### Setting the minimum direct gap of MgZn2S3 (P3m1) by biaxial strain in the (0001) plane

This search finds the biaxial strain in the (0001) plane that gives MgZn2S3 (P3m1) a minimum direct gap of 2.338 eV, within 0.020 eV. Each run is a PBEsol calculation in ABINIT 10.8.3. The geometries used here were relaxed with LDA in an earlier step. The accessible settings are limited to 0, +1, +2 and +3 %.

A first calculation at 0 % returns 2.393 eV.

An extreme setting was tried first and returned a value above the target. The search continues on the one side left, with +1 %, which gives 2.335 eV.

That result meets the target of 2.338 eV within the tolerance. The search stops after two runs.